**Selecting from crystals that contain aluminium by target band gap**

The aim is to find, among 10 crystals that contain aluminium, one with a band gap of 2.327 eV, to within 0.100 eV. The band gap is calculated with PBE+D3 in SIESTA 5.4.2, one candidate at a time. Earlier calculations give the following volume per atom for each candidate.

```
candidate,volume per atom (Å³)
AlGa4As5 (I-4),23.60
Al3As2P (Cmc2_1),22.59
Al3GaP4 (P-43m),20.82
AlAs (zinc blende),23.49
AlInAs2 (R3m),26.12
AlGaO3 (R3c),9.32
AlP3O9 (Cc),11.73
Al4SbAsP2 (Cm),23.57
AlGa4N5 (I-4),11.46
AlGa2InSb4 (P3m1),31.29
```

Earlier results suggest that, within crystals that contain aluminium, the band gap is mostly smaller where the volume per atom is larger. This informs the next choice.

A first calculation, for AlAs, gives 1.559 eV. Below target. Next is Al3GaP4, whose volume per atom is smaller, at 20.82 Å³. It returns 1.625 eV. That is too low. The next candidate has a smaller volume per atom: AlP3O9 (11.73 Å³), which gives 5.666 eV. Search closed without a match. On the results so far and the rule guiding the search, the wanted crystal should have a volume per atom between 11.73 Å³ and 20.82 Å³, but none of the untried candidates falls within that range. The nearest result was that of Al3GaP4, at 1.625 eV.